The question for this part of the work was at what biaxial strain in the (010) plane the mean nearest-neighbour distance of GeBiSbTe4 (C2/m) comes to 2.9785 Å, within 0.0008 Å. We answered it with PBEsol calculations in VASP. The calculations could only be carried out at -1, -0.5, 0, +0.5 and +1 %, so the answer has to be read from these settings.

We began at 0 % and obtained 2.9842 Å. The value obtained so far was too high, and since stretching a crystal usually moves its atoms apart, the search moved to −0.5 %, which gave 2.9789 Å. The result matches the target of 2.9785 Å within the tolerance, and with two runs made the search was finished.